This section determines, by MACE-MPA-0 calculations in MACE 0.3.16, the strain along [010] under uniaxial stress that brings the mean nearest-neighbour distance of TiTa3Si8 (C222) to 2.550 Å with a tolerance of 0.004 Å. Only the settings -2.4, -1.2, 0, +1.2 and +2.4 % are available for these runs.

Starting at 0 % yields 2.567 Å.

It is known that stretching a crystal usually moves its atoms apart. With the present value too high, the search therefore moves to -1.2 %, which returns 2.547 Å. With this the target of 2.550 Å is met to within tolerance, and no further runs are needed.